This page records a search among 10 crystals with the cubic perovskite structure for an effective electron mass of 0.56 mₑ (tolerance 0.01 mₑ). Each candidate was calculated individually with mBJ as implemented in VASP. The geometries were taken from an earlier relaxation performed with r2SCAN. Earlier calculations provide the band gap for every candidate, as given in the following table.

| candidate | band gap (eV) |
|---|---|
| AgNbO3 | 1.7 |
| HfSnO3 | 2.6 |
| AlSbO3 | 1.8 |
| HfGeO3 | 2.4 |
| CsZnCl3 | 3.6 |
| CaSnO3 | 3.4 |
| CaZrO3 | 4.3 |
| HfPbO3 | 3.6 |
| SrHfO3 | 5.3 |
| BaZrO3 | 4.1 |

The selection is guided by earlier results for crystals with the cubic perovskite structure: in these, a larger band gap mostly goes with a larger effective electron mass.

The search begins with HfPbO3, which gives 0.33 mₑ. The value lies below the target. SrHfO3, whose band gap is larger at 5.3 eV, is therefore calculated next and gives 0.56 mₑ. Since the value is within the tolerance, this crystal is identified as the one sought, and no further candidates need to be examined.